Search over share of Se replaced by S for a chosen mean nearest-neighbour distance in BeSe (zinc blende)

This section records a search for the share of Se replaced by S that brings the mean nearest-neighbour distance of BeSe (zinc blende) to 2.10 Å, with a tolerance of 0.01 Å. All runs use PBEsol in VASP. Calculations are available only at the following settings: 0, 25, 50, 75 and 100 %.

The first run, at 75 %, gives 2.12 Å. The value is too high. As a single run gives no direction, a second is made at 25 %, giving 2.16 Å. On a straight line through the two latest runs, the target falls at about 100 %. At 100 %, the nearest setting, the value is 2.10 Å. The result agrees with the target of 2.10 Å within the tolerance, so the search stops here.